Minimum direct gap of Li4TeO5 (P-1) as a function of biaxial strain in the (010) plane

This section describes a search for the biaxial strain in the (010) plane that brings the minimum direct gap of Li4TeO5 (P-1) to 2.878 eV, within a tolerance of 0.005 eV. All runs used PBE in CP2K. The geometries entering these calculations come from a prior relaxation with PBEsol. Only the settings -4.5, -3, -1.5 and 0 % are accessible in these calculations.

The first run, at −1.5 %, gives 2.923 eV. The result is too high, but with only one point the direction of change is unknown. A second run at 0 % gives 2.875 eV. This is within the tolerance, so the search is complete. Interpolation between the runs suggests that the value equals 2.878 eV at about −0.09 %.